Among 10 crystals of space group P4/nmm, we look for one with a basal-plane product of resistivity and mean free path of 19.29 ×10⁻¹⁶ Ω m² within 0.60 ×10⁻¹⁶ Ω m², calculating the basal-plane product of resistivity and mean free path with r2SCAN in the unnamed code for one candidate at a time.

The following table shows the volume per atom of each candidate, taken from earlier calculations.

| candidate | volume per atom (Å³) |
|---|---|
| NiRu | 12.1 |
| LaRuSi | 21.6 |
| NiPtGe | 13.6 |
| YTiSn | 24.1 |
| PtRu | 14.4 |
| HfTiSi | 17.1 |
| ZrAu | 19.9 |
| MoSiAs | 15.4 |
| InCu2 | 15.5 |
| PdRu | 14.2 |

The choice follows a trend from earlier results for crystals of space group P4/nmm: where the volume per atom is larger, the basal-plane product of resistivity and mean free path is mostly larger as well. For the first candidate, InCu2, the calculation yields 6.60 ×10⁻¹⁶ Ω m². The value falls short of the target, so we move to LaRuSi, whose volume per atom of 21.6 Å³ is larger. It gives 17.52 ×10⁻¹⁶ Ω m². The result is too low. A larger volume per atom points to YTiSn, with 24.1 Å³, and the calculation gives 19.13 ×10⁻¹⁶ Ω m². The value lies within the tolerance, so this is the crystal in question and no further candidates need checking.